Finding the biaxial strain in the (001) plane that gives TaNb3O8 (Pmmm) a chosen mean nearest-neighbour distance

Calculations with r2SCAN, run in VASP, can tell us at which biaxial strain in the (001) plane the mean nearest-neighbour distance of TaNb3O8 (Pmmm) comes to 2.0210 Å, within a tolerance of 0.0010 Å. Only the following settings can be computed: 0, +0.5, +1 and +1.5 %.

Starting at 0 %, the calculation returns 2.0078 Å. It is known that stretching a crystal usually moves its atoms apart. Because the result obtained so far is too low, the next run uses +0.5 %, and it yields 2.0145 Å. Drawing a straight line through the two most recent results points to about +0.99 %. We take the closest setting, +1 %, and get 2.0214 Å. At +1 % the result is 2.0214 Å, which meets the target of 2.0210 Å. The search took three runs.

Here are the same runs again, set out in a table in the sequence in which they were done.

<table>
<tr><th>strain (%)</th><th>mean nearest-neighbour distance (Å)</th></tr>
<tr><td>0</td><td>2.0078</td></tr>
<tr><td>0.5</td><td>2.0145</td></tr>
<tr><td>1</td><td>2.0214</td></tr>
</table>